### Which biaxial strain in the (001) plane brings the mean nearest-neighbour distance of MgCuSb (half-Heusler) to a set value

The question is which biaxial strain in the (001) plane gives MgCuSb (half-Heusler) a mean nearest-neighbour distance of 2.7117 Å, to within 0.0020 Å, and it is answered by LAK calculations in VASP. Here the available settings are -1.5, 0, +1.5 and +3 %, and results exist for no others.

The search opens with a run at −1.5 %, which gives 2.6976 Å. The result up to now is too low. It is known that stretching a crystal usually moves its atoms apart, so the setting should be changed in that sense, and we therefore try 0 %, obtaining 2.7106 Å. This meets the target of 2.7117 Å within the tolerance, which ends the search.